## Reaching a target lattice parameter c in Cu2ZnSnSe4 (I-42m) through the share of Se replaced by Ge

To find the share of Se replaced by Ge at which Cu2ZnSnSe4 (I-42m) has a lattice parameter c of 11.547 Å (within 0.004 Å), I ran PET-OMat-S calculations in UPET. The set of possible settings is fixed: 0, 6.25, 12.5 and 25 %.

The first run, at 25 %, gives 11.696 Å. The first result, taken at the outermost setting, exceeded the target. The search can only move one way from there, so 6.25 % followed, giving 11.549 Å. The value is acceptably close to 11.547 Å, so no further runs are needed.